Reaching a target volume per atom in Si5GeN8 (Pm) by adjusting the biaxial strain in the (001) plane

Which biaxial strain in the (001) plane gives Si5GeN8 (Pm) a volume per atom of 10.794 Å³, within 0.030 Å³? Calculations with PET-OMat-S, carried out in UPET, settle this. Runs can be carried out at -2, -1, 0, +1 and +2 %, and at no other setting.

The initial run is made at 0 % and gives 10.947 Å³. So far the value is too high. The relevant fact is that stretching a crystal usually gives it more volume. Accordingly, -1 % is tried next. Its result is 10.804 Å³. With this value the target is reached within the tolerance. The search is complete.